We searched for the strain along [0001] under uniaxial stress that gave Mg2Cd3Te5 (R3m) a uniaxial stress of 1.0 GPa, within 0.1 GPa. The calculations used PET-MAD-S 1.6 in UPET. The available settings were -2, -1, +1 and +2 %. No others could be used.

The search began at +1 %, which gave 0.5 GPa. The current value was too low. The next step followed from the fact that more stretching needs more tensile stress. We chose +2 %. It gave 1.0 GPa. This was within the tolerance. The search stopped.